## Selection by Young's modulus among crystals of space group P4/mmm that contain hydrogen

The aim is to find which of 10 crystals of space group P4/mmm that contain hydrogen has a Young's modulus of 28.1 GPa, within 2.0 GPa. The Young's modulus is calculated for one candidate at a time with PET-OMAD-S in UPET 0.3.1. The mean nearest-neighbour distance of each candidate, known from earlier calculations, is listed in the following table.

| candidate | mean nearest-neighbour distance (Å) |
|---|---|
| K2HCl | 3.0317 |
| NaLiH2 | 2.2237 |
| RbLiH2 | 2.6641 |
| Zn2AsH | 2.1434 |
| Na2HF | 2.3452 |
| Cd2AsH | 2.3590 |
| Ca2AsH | 2.5239 |
| CsRbH2 | 3.0532 |
| LiZnH2 | 1.9092 |
| TiNbH4 | 1.9196 |

The choice was guided by a trend found in earlier results for crystals of space group P4/mmm that contain hydrogen: where the mean nearest-neighbour distance is larger, the Young's modulus is mostly lower.

Starting with Na2HF, the calculated value is 62.0 GPa. To lower the result, a candidate with a larger mean nearest-neighbour distance is selected: K2HCl (3.0317 Å), giving 24.8 GPa. The value falls short of the target. The next candidate therefore has a smaller mean nearest-neighbour distance: RbLiH2, at 2.6641 Å, which gives 29.3 GPa. This crystal is therefore the one sought.